Runs in MACE with MACE-MPA-0 are used to find the biaxial strain in the (0001) plane at which the volume per atom of LiTa2AgO6 (R3) comes to 11.69 Å³, to within 0.01 Å³. Calculations are limited to -1.5, -1, -0.5 and 0 %.

At 0 %, the first calculation gives 11.91 Å³.

So far the result is too high. It is known that stretching a crystal usually gives it more volume. The search therefore moves to -0.5 %, which gives 11.84 Å³.

A straight line through the last two runs reaches the target at about -1.57 %. The nearest available setting, -1.5 %, gives 11.69 Å³.

The result is within the tolerance. The search is complete after three runs.

For reference, the runs above in the order they were made.

\begin{tabular}{lr}
\hline
strain (\%) & volume per atom (Å³) \\
\hline
0 & 11.91 \\
-0.5 & 11.84 \\
-1.5 & 11.69 \\
\hline
\end{tabular}